One of 8 films that contain palladium is wanted whose net spin moment per atom is 0.58 μB within 0.06 μB. The net spin moment per atom comes from LDA runs in SIESTA, one crystal per run. Before the property calculations, each structure was relaxed with PBE.

The density of states near the Fermi level of each candidate is known from earlier calculations:

\begin{tabular}{lrrr}
\hline
candidate & crystal structure & film & DOS within 0.2 eV of the Fermi level (states/eV per atom) \\
\hline
Co2Pd(11-20) & CdI2 type & 3.9 Å & 1.298 \\
MnZnPd4(010) & P2\_1/m & 6.2 Å & 0.409 \\
NiPd5(10-10) & P-3m1 & 9.6 Å & 2.026 \\
Fe6CoPd(010) & – & 8 Å, Pd at the surface & 1.007 \\
FePd(11-20) & R-3m & 9.5 Å & 0.930 \\
CoPd(11-20) & R-3m & 5.4 Å & 1.373 \\
Fe2CoPd(110) & P4/mmm & 7.8 Å & 0.905 \\
Ni2Pd(101) & I4/mmm & 12.9 Å & 1.894 \\
\hline
\end{tabular}

The density of states near the Fermi level serves as a guide here, since earlier results for films that contain palladium show that a higher density of states near the Fermi level mostly comes with a smaller net spin moment per atom.

The calculation for MnZnPd4(010), the first candidate, yields 0.80 μB. Since that is too high, Fe2CoPd(110), with a higher density of states near the Fermi level of 0.905 states/eV per atom, is next. Result: 1.96 μB. Fe2CoPd(110) gives a result further from the target than its density of states near the Fermi level would suggest. The density of states near the Fermi level is not all that counts, and the search goes on. Since that is too high, Ni2Pd(101), with a higher density of states near the Fermi level of 1.894 states/eV per atom, is next. Result: 0.57 μB. Ni2Pd(101) meets the target with 0.57 μB, after three runs.